The search covers 14 crystals of three elements. The goal is a maximum zone-centre phonon frequency without LO shift of 149.1 cm⁻¹ within 20.0 cm⁻¹, calculated for each candidate in turn with PET-OMAD-S in UPET.

We start from known values. The next table gives the mean nearest-neighbour distance of each candidate from earlier work.

```
candidate	mean nearest-neighbour distance (Å)
Ta3Nb3Al2 (R32)	2.6492
Zn2TeSe (R3m)	2.4889
CaZn3S4 (P3m1)	2.3561
In3SbAs2 (Cm)	2.6659
CaCu2Si2 (I4/mmm)	2.5085
Si3GeC2 (C222_1)	1.9913
GaInPt (half-Heusler)	2.6733
Nb4CN3 (R-3m)	2.1725
ZrHf3N2 (Amm2)	2.2151
In2AgSn2 (I4/mmm)	3.1146
KSnAs (P6_3mc)	2.9002
CdTiO3 (R-3)	1.9446
WSO6 (P4/mmm)	1.7496
In7CuAu4 (P-43m)	2.7649
```

Past results for crystals of three elements guide the search. In these crystals a larger mean nearest-neighbour distance mostly means a lower maximum zone-centre phonon frequency without LO shift.

The first candidate is CaZn3S4, and its maximum zone-centre phonon frequency without LO shift comes out as 375.9 cm⁻¹. To bring the value down, you take In7CuAu4, with a larger mean nearest-neighbour distance (2.7649 Å), and obtain 161.8 cm⁻¹. The value is close enough to 149.1 cm⁻¹, so this crystal is the answer.